Using PBE in SIESTA, I calculate the formation energy of 12 crystals that contain tantalum one at a time until one reaches -0.7289 eV/atom within 0.1000 eV/atom.

Below, each candidate is listed with its mean atomic mass, which I already have.

| candidate | structure | mean atomic mass (u) |
|---|---|---|
| Ta2V2CN3 | P-6m2 | 64.7 |
| Hf2Ta3C5 | C2/m | 96.0 |
| LuScTa2O8 | I-4 | 59.2 |
| TaPd3 | I4/mmm | 125.1 |
| TaBiO4 | Cmc2_1 | 75.7 |
| Ba2LaTaO6 | C2/m | 69.1 |
| Ti3TaW4 | Cmmm | 132.5 |
| TaNbS5 | Pmm2 | 62.0 |
| TaFePb2Se6 | Fm-3m | 112.5 |
| TaCo3CuW | R3m | 100.9 |
| TaCoN2 | P-6m2 | 67.0 |
| Ta2Ga3 | P4/m | 114.2 |

I choose the next candidate using a trend seen earlier for crystals that contain tantalum: where the mean atomic mass is higher, the formation energy is mostly higher as well. The search begins with TaCoN2. Its formation energy is -0.4663 eV/atom. Above the target. A crystal with a lower mean atomic mass comes next, TaNbS5 with 62.0 u, giving -0.7509 eV/atom. This meets the target: TaNbS5 has -0.7509 eV/atom, found in two runs.